# Search among crystals of space group R3 for a given mean nearest-neighbour distance

The question is which of 11 crystals of space group R3 has a mean nearest-neighbour distance of 2.442 Å, within 0.020 Å. The mean nearest-neighbour distance is calculated for one candidate at a time with SevenNet-l3i5 in SevenNet 0.13.0.

Known in advance, the mean atomic mass of the candidates is shown below.

| candidate | mean atomic mass (u) |
|---|---|
| Li2NbPO6 | 23.4 |
| Li2NbAsO6 | 27.8 |
| Ga2InBiO6 | 55.9 |
| AlGaBi2O6 | 61.1 |
| Li2NbSbO6 | 32.5 |
| AlGa2InS6 | 47.4 |
| Os4Si3Ge | 114.7 |
| La2ScAlO6 | 44.6 |
| SiGe7 | 67.1 |
| TiZn2GeO6 | 34.7 |
| Li2NbBiO6 | 41.2 |

For crystals of space group R3, earlier results point to a link: a higher mean atomic mass usually comes with a larger mean nearest-neighbour distance. The search uses this as a guide.

1. The first candidate is Li2NbBiO6, with a mean nearest-neighbour distance of 2.056 Å.
2. The value lies below the target, so the search turns to a higher mean atomic mass and takes SiGe7, at 67.1 u. This gives 2.442 Å.

That value lies close enough to 2.442 Å, and this crystal ends the search after two runs.